**Identifying a crystal of specified surface energy among films that contain tungsten**

Calculations with LDA, performed in GPAW 26.7.0 for one candidate at a time, are used to find which of 13 films that contain tungsten has a surface energy of 3.1 J/m² to within 0.1 J/m². Values of the mean nearest-neighbour distance from earlier calculations are listed below for all candidates.

```json
[
  {"candidate": "TiWC2(10-10)", "crystal structure": "R-3m", "film": "4.4 Å", "mean nearest-neighbour distance (Å)": 1.975},
  {"candidate": "WSi2(110)", "crystal structure": "I4/mmm", "film": "11.3 Å", "mean nearest-neighbour distance (Å)": 2.520},
  {"candidate": "WSiGe(001)", "crystal structure": "Cmcm", "film": "9.2 Å", "mean nearest-neighbour distance (Å)": 2.530},
  {"candidate": "TaNbWC3(110)", "crystal structure": "I4mm", "film": "6.6 Å", "mean nearest-neighbour distance (Å)": 2.104},
  {"candidate": "TiWSi4(110)", "crystal structure": "F222", "film": "4.0 Å", "mean nearest-neighbour distance (Å)": 2.532},
  {"candidate": "TaNbW2O8(010)", "crystal structure": "Cmmm", "film": "3.5 Å", "mean nearest-neighbour distance (Å)": 1.940},
  {"candidate": "Nb2W3Mo2(100)", "crystal structure": "C2/m", "film": "9.9 Å", "mean nearest-neighbour distance (Å)": 2.654},
  {"candidate": "W3Si4Ge2(110)", "crystal structure": "C2/m", "film": "7.6 Å", "mean nearest-neighbour distance (Å)": 2.517},
  {"candidate": "CuW(110)", "crystal structure": "Cmme", "film": "10.2 Å", "mean nearest-neighbour distance (Å)": 2.469},
  {"candidate": "WMoSi4(100)", "crystal structure": "C2/m", "film": "15.6 Å", "mean nearest-neighbour distance (Å)": 2.545},
  {"candidate": "HfWO4(001)", "crystal structure": "P2_1/c", "film": "10.2 Å", "mean nearest-neighbour distance (Å)": 1.925},
  {"candidate": "WN(11-20)", "crystal structure": "WC type", "film": "8.5 Å", "mean nearest-neighbour distance (Å)": 2.100},
  {"candidate": "Nb2W2Mo(100)", "crystal structure": "C2/m", "film": "19.4 Å", "mean nearest-neighbour distance (Å)": 2.643}
]
```

Among films that contain tungsten, a larger mean nearest-neighbour distance has in earlier results mostly gone with a higher surface energy, and the selection is guided accordingly.

For TiWSi4(110), the first candidate, the surface energy comes out as 2.3 J/m². Since the result is too low, the search moves to a larger mean nearest-neighbour distance. The candidate Nb2W3Mo2(100), whose mean nearest-neighbour distance is 2.654 Å, gives 3.5 J/m². According to a linear estimate based on the last two results, the target corresponds to a mean nearest-neighbour distance of about 2.613 Å. Nb2W2Mo(100), at 2.643 Å, is the closest candidate remaining and gives 3.1 J/m². The search among the crystals is therefore complete, with this crystal meeting the target of 3.1 J/m².